We search for the pressure at which the band gap of Ga2In3As3P2 (R3m) reaches 0.33 eV within 0.01 eV, computing each run with r2SCAN in VASP 6.6.1. The setup permits runs at 0, 1, 2 and 3 GPa. No intermediate or further settings enter the calculation.

The first run, at 2 GPa, gives 0.44 eV. This is too high, and one run does not show which way to go, so we make a second run at 3 GPa. It gives 0.48 eV. Drawing a straight line through the last two results, we expect the target at about −0.8 GPa. The run at 0 GPa, the nearest setting, yields 0.33 eV. This lies within the tolerance, and the search ends after three runs.